Memo: Debye temperature requirement and candidate selection among crystals of space group Cmmm that contain oxygen

To find which of 10 crystals of space group Cmmm that contain oxygen reaches a Debye temperature of 344.9 K (within 10.0 K), candidates were run one by one with CHGNet 0.3.0 in the chgnet package.

Earlier calculations give the mean nearest-neighbour distance for every candidate, as listed below.

```
candidate  mean nearest-neighbour distance (Å)
VCoO4                                    1.887
TaW2O8                                   1.965
TaRuO4                                   2.017
GeSnO4                                   1.953
MoTe2O9                                  1.929
W2SnO8                                   1.974
NbGaSe2O2                                2.243
TaSO                                     2.186
NbW2O8                                   1.973
HfTi2TaO8                                2.008
```

For crystals of space group Cmmm that contain oxygen, earlier results link a larger mean nearest-neighbour distance to a lower Debye temperature in most cases. The choice of candidates follows that trend.

Starting with NbW2O8 gives a Debye temperature of 530.7 K.

The value is above target. A larger mean nearest-neighbour distance should help, so TaSO (mean nearest-neighbour distance 2.186 Å) was run next and gives 281.2 K.

Next, TaRuO4, picked for its smaller mean nearest-neighbour distance of 2.017 Å because the last value was too low. It returns 320.0 K.

Since the result falls short, HfTi2TaO8 is chosen for its smaller mean nearest-neighbour distance of 2.008 Å. Result: 444.0 K.

Search status: closed without a match. Based on the results so far and the rule guiding the search, the wanted crystal should have a mean nearest-neighbour distance between 2.008 Å and 2.017 Å. None of the untried candidates falls in that range. The closest result was that of TaRuO4, at 320.0 K.